Zn7HgSe4S4 (Pm): setting the density through the choice of biaxial strain in the (001) plane

The aim was a density of 5.123 g/cm³ for Zn7HgSe4S4 (Pm), to within 0.009 g/cm³, by adjusting the biaxial strain in the (001) plane. The calculations used Stillinger-Weber in LAMMPS. It should be said that the calculations are restricted to -1, 0, +1 and +2 %.

At 0 %, the calculation gives 5.187 g/cm³.
At this point the result is too high. It is known that stretching a crystal usually lowers its density, so the search moves to +1 %. This gives 5.127 g/cm³.
The result is within the tolerance, which ends the search after two runs.